Finding a crystal with a wanted formation energy among crystals that contain gallium

We calculate the formation energy of 11 crystals that contain gallium with PBE in ABINIT, one candidate at a time, until one comes within 0.080 eV/atom of -1.356 eV/atom.

From earlier calculations, the mean nearest-neighbour distance of every candidate is already known:

```
candidate,mean nearest-neighbour distance (Å)
ScAl2GaN4 (Cm),1.9352
Li3Al2GaO6 (P31m),1.7959
Al5GaN6 (P31m),1.9065
Ga2PN (P-4m2),2.1286
GaAlP2 (R3m),2.3837
YGa4InN6 (Cm),2.0115
GaN (wurtzite),1.9694
Sc2AlGaO6 (R3),1.9524
Sc3GaN4 (Pm),2.0778
ScAlGaBP4 (P1),2.2083
GaIn2As3 (I-4m2),2.5978
```

The search draws on a trend seen in earlier results for crystals that contain gallium: a larger mean nearest-neighbour distance mostly comes with a higher formation energy.

The first candidate is GaAlP2, and its formation energy comes out at -0.531 eV/atom. We need to come down, so we try ScAlGaBP4, whose mean nearest-neighbour distance of 2.2083 Å is smaller. The calculation gives -0.405 eV/atom. For ScAlGaBP4, the value went the wrong way despite the rule of thumb. The mean nearest-neighbour distance does not tell the whole story. We need to come down, so we try Sc2AlGaO6, whose mean nearest-neighbour distance of 1.9524 Å is smaller. The calculation gives -2.903 eV/atom. A straight line through the last two results puts the target at a mean nearest-neighbour distance of about 2.1109 Å. Of the candidates left, Ga2PN comes nearest with 2.1286 Å, and it gives -0.215 eV/atom. Drawing a straight line through the two latest results, we expect the target near a mean nearest-neighbour distance of 2.0538 Å. The closest remaining candidate is Sc3GaN4 (2.0778 Å), which gives -1.386 eV/atom. This crystal meets the target within the tolerance. The search took five runs in total.